### Finding a wanted density among crystals that contain bismuth

The search covers 11 crystals that contain bismuth, with the goal of a density of 11.84 g/cm³ to within 0.30 g/cm³. Candidates are calculated one by one with SevenNet-0 as implemented in SevenNet.

The mean atomic mass of each candidate is already known and is listed in the table below.

| candidate | mean atomic mass (u) |
|---|---|
| InAu3Bi2 (I4/mmm) | 187.3 |
| ScAlBi2O6 (P-6m2) | 58.6 |
| AlB2BiO6 (C2) | 35.4 |
| TaBiO4 (P-4m2) | 75.7 |
| Zr2AuBiO6 (P4/mmm) | 68.4 |
| Ba2BiSbS6 (C2/m) | 79.8 |
| GaBiO3 (P6_3/mmc) | 65.3 |
| Pt8Bi2Te (P4/mmm) | 191.5 |
| CuBiO2 (Immm) | 76.1 |
| GaFe6Bi (P-6m2) | 76.7 |
| Cd3Bi2 (Pn-3m) | 151.0 |

For crystals that contain bismuth, earlier results show a general trend: where the mean atomic mass is higher, the density is mostly higher. This trend guides the choice. The first calculation is made for Zr2AuBiO6 and yields 7.96 g/cm³. The result lies below the target, so the search turns to Cd3Bi2, whose mean atomic mass of 151.0 u is higher. Its calculated value is 7.25 g/cm³. Contrary to the rule of thumb, Cd3Bi2 gives a value further from the target. This shows that the mean atomic mass does not decide the outcome alone, and the search goes on. Since the result is below the target, a crystal with a higher mean atomic mass is chosen next. This is Pt8Bi2Te, whose mean atomic mass is 191.5 u, and its result is 16.87 g/cm³. A straight line fitted to the previous two results reaches the target at a mean atomic mass of about 170.3 u. Of those not yet calculated, InAu3Bi2 (187.3 u) comes nearest and yields 11.91 g/cm³. Since this result is within the tolerance of the target value, the search among the candidates is complete.